This section determines the biaxial strain in the (001) plane required for FeCl2 (rutile) to reach a mean nearest-neighbour distance of 2.4554 Å within 0.0006 Å. All runs were performed in Quantum ESPRESSO 7.5 at the PBE level. Of all conceivable settings, runs are possible only at -2.4, -1.6, -0.8 and 0 %.

An initial calculation at -0.8 % resulted in 2.4479 Å. Being below the target, this value calls for a second run to show which way to go. At -2.4 %, 2.4557 Å was obtained. The required value of 2.4554 Å is reproduced within the tolerance. No further settings were tried. Interpolation between the runs indicates that exactly 2.4554 Å would be reached at about -2.338 %.